HfTi3N4 (P4/mmm): the density as a function of the biaxial strain in the (001) plane

This search looks for the biaxial strain in the (001) plane at which the density of HfTi3N4 (P4/mmm) equals 7.79 g/cm³, with a tolerance of 0.01 g/cm³. The calculations are done with SevenNet-0 in SevenNet. No setting other than -1, -0.5, 0, +0.5 and +1 % is available for a run.

A first calculation at 0 % yields 7.68 g/cm³. The value so far is too low. Since stretching a crystal usually lowers its density, the next setting is -1 %. It gives 7.79 g/cm³. The target was 7.79 g/cm³. This result is within the tolerance, so no further run is needed.